## Picking a crystal from films that contain antimony by its ionisation energy

Among 14 films that contain antimony, the search looks for one whose ionisation energy comes to 4.650 eV, give or take 0.040 eV, calculating candidates one by one with LDA in VASP 6.6.1.

Earlier calculations already provide the mean nearest-neighbour distance of each candidate, listed in the table below.

| candidate | crystal structure | film | mean nearest-neighbour distance (Å) |
|---|---|---|---|
| LiSbSe2(010) | Cm | 8.4 Å | 2.569 |
| Al3GaSbAs3(010) | Cm | 10.2 Å | 2.450 |
| Si15Sb2N18(0001) | – | 7 Å, Sb at the surface | 1.786 |
| GaSb(110) | zinc blende | 10.8 Å | 2.611 |
| GaAlSb2(11-20) | R3m | 4.3 Å | 2.592 |
| In5SbAs2P2(100) | I-4m2 | 6.4 Å | 2.581 |
| Al2InSb2As(100) | I-4m2 | 4.3 Å | 2.539 |
| Sb4Te3Se3(010) | Cm | 6.2 Å | 2.688 |
| NaAg2SbS4(100) | I-42m | 15.2 Å | 2.412 |
| BiSb(11-20) | R3m | 6.6 Å | 2.846 |
| BaCa2Sb2(11-20) | P-3m1 | 5.1 Å | 3.082 |
| In5Bi2Sb3(110) | – | 11 Å, Bi at the surface | 2.797 |
| Ga2InSbAs2(11-20) | P3m1 | 6.3 Å | 2.493 |
| In5Sb3As2(110) | – | 11 Å, As at the surface | 2.705 |

In earlier calculations on films that contain antimony, a larger mean nearest-neighbour distance has mostly been accompanied by a lower ionisation energy, which gives the search a sensible direction.

The search starts with NaAg2SbS4(100), which gives 5.609 eV.

That is too high, so the next candidate should have a larger mean nearest-neighbour distance: BaCa2Sb2(11-20), with 3.082 Å. It gives 3.878 eV.

Following a straight line through the last two points leads to a mean nearest-neighbour distance of about 2.783 Å. The best match left is In5Bi2Sb3(110), with 2.797 Å, and the calculation returns 4.366 eV.

A linear estimate places the target at a mean nearest-neighbour distance of around 2.631 Å, so the next candidate is GaSb(110), whose mean nearest-neighbour distance is 2.611 Å. It gives 4.666 eV.

This result is close enough to the target of 4.650 eV, which makes this crystal the one sought.